**Which of the crystals that contain lead reaches a target volume per atom**

This brief searches 12 crystals that contain lead for one whose volume per atom is 26.571 Å³, to within 0.800 Å³. Each candidate is calculated in turn with r2SCAN, using VASP 6.6.1. Each candidate is listed here with its mean atomic mass, which needs no new calculation.

| candidate | structure | mean atomic mass (u) |
|---|---|---|
| GePb | zinc blende | 139.91 |
| ZnPb3Se2S2 | Cm | 113.63 |
| SnPbBiSbCl2O4 | Cm | 79.15 |
| GePb6C | Cm | 165.98 |
| In3Ag3PbSb | Pm | 124.63 |
| CsPbIBr2 | Amm2 | 125.36 |
| HgPbTe2 | R-3m | 165.75 |
| Pb4TeSe2S | C2/m | 143.30 |
| CaZrTiPbO6 | I-4 | 48.24 |
| TiSnPb2O6 | Pmm2 | 67.70 |
| Ge3Pb | P3m1 | 106.27 |
| Zr3Ge2PbC2 | Cmm2 | 81.27 |

Earlier results for crystals that contain lead show that those with a higher mean atomic mass mostly have a larger volume per atom. This guides the choice of candidates.

The first candidate is GePb6C, and its volume per atom comes out as 29.198 Å³.

Too high. A lower mean atomic mass should help, so HgPbTe2 (165.75 u) comes next and yields 31.427 Å³.

The result for HgPbTe2 moved away from the target, against the rule of thumb, so the mean atomic mass does not account for everything. The search goes on. To bring the value down, the search moves to a lower mean atomic mass. With 139.91 u, GePb is chosen, and it gives 32.173 Å³.

Against expectation, GePb gives a value further from the target, so the mean atomic mass is only part of the picture. The search continues. Since the value is too high, we turn to ZnPb3Se2S2, with a lower mean atomic mass of 113.63 u. The result is 31.735 Å³.

To bring the value down, the search moves to a lower mean atomic mass. With 81.27 u, Zr3Ge2PbC2 is chosen, and it gives 22.252 Å³.

A linear estimate from the last two results places the target near a mean atomic mass of 96.01 u. The closest remaining candidate is Ge3Pb (106.27 u), which yields 27.117 Å³.

With this result, the search has found its crystal after six runs.